# The transverse strain of BaGe (Cmcm) and the strain along [001] under uniaxial stress needed to reach a given value

Our aim is to find the strain along [001] under uniaxial stress at which BaGe (Cmcm) has a transverse strain of -0.187 %, within 0.040 %. To this end we carry out a series of PBEsol calculations in GPAW. Here the choice is limited: a run can be performed at -2, -1, +1 and +2 %, and at no other setting.

Starting at +2 %, we obtain -0.416 %. So far the result is too low. Physics tells us that a crystal that is stretched in one direction usually shrinks across it, and following that hint we move to -1 %, where the value comes out at 0.206 %.

If we draw a straight line through the last two results, it meets the target at roughly +0.9 %. We therefore run at +1 %, the closest setting available, and obtain -0.207 %. This meets the target of -0.187 % within the tolerance, which brings the search to an end.

It is helpful to see the whole sequence at once, so the table below gives each run described above in the order in which it was carried out.

| strain (%) | transverse strain (%) |
|---|---|
| 2 | -0.416 |
| -1 | 0.206 |
| 1 | -0.207 |